# Adjusting the pressure to give Zr2Ni (I4/mcm) a chosen density

Here I looked for the pressure that gives Zr2Ni (I4/mcm) a density of 7.885 g/cm³, allowing a deviation of 0.020 g/cm³. All runs used PBEsol in VASP 6.6.1. One thing to be aware of is that the setting cannot be varied freely. Runs are possible at 0, 2, 4 and 6 GPa and at no other values.

At 2 GPa, the starting point, the result is 7.657 g/cm³. The current result is too low, and pressure raises the density. Putting those two together, the next setting to try was 4 GPa. It gave 7.768 g/cm³.

Drawing a straight line through the last two results puts the target at roughly 6.1 GPa. The closest setting I could use is 6 GPa, and it gives 7.874 g/cm³. That is close enough to 7.885 g/cm³, so no further runs were needed.

For reference, here is every run in the order it was done.

| pressure (GPa) | density (g/cm³) |
|---|---|
| 2 | 7.657 |
| 4 | 7.768 |
| 6 | 7.874 |